### Searching among point defects in crystals that contain sulfur for a chosen change in volume per atom

Among 9 point defects in crystals that contain sulfur, I looked for one with a change in volume per atom of 2.939 % within 0.090 %, calculating the change in volume per atom with r2SCAN+D4 in the unnamed code for one candidate at a time. From earlier calculations, I compiled the distance to the site's neighbours of all candidates, as listed below.

| candidate | crystal structure | defect | mean distance to neighbours (Å) |
|---|---|---|---|
| Zn3Cd2Se4S | R3m | In-doped, cell of 40 atoms | 2.60 |
| AlGaCu2S4 | I-42m | Br-doped, cell of 32 atoms | 2.67 |
| Ga3InSe3S | P3m1 | P-doped, cell of 32 atoms | 2.32 |
| GaCuS2 | Pmn2_1 | As-doped, cell of 32 atoms | 2.37 |
| Mg2Zn3S5 | R3m | In-doped, cell of 40 atoms | 2.60 |
| AlAg2BS4 | I-4 | Ga-doped, cell of 40 atoms | 2.25 |
| In2SeS2 | I4_1md | P-doped, cell of 40 atoms | 2.53 |
| Sr2ZnCu2S2O2 | I4/mmm | 10% Cl | 3.00 |
| CaCu2S2 | P-3m1 | Se-doped, cell of 45 atoms | 2.48 |

Earlier results for point defects in crystals that contain sulfur show that those with a larger distance to the site's neighbours mostly have a larger change in volume per atom. I used this trend to guide the choice of candidates.

1. I started the search with P-doped Ga3InSe3S, whose change in volume per atom came out as −1.446 %.
2. That is too low. Moving to a larger distance to the site's neighbours, I calculated Sr2ZnCu2S2O2 with 10% Cl, whose distance to the site's neighbours is 3.00 Å, and found 4.567 %.
3. The value exceeds the target. I therefore chose a candidate with a smaller distance to the site's neighbours, namely Br-doped AlGaCu2S4 (2.67 Å), and obtained 3.002 %.

This crystal is therefore the one I was looking for.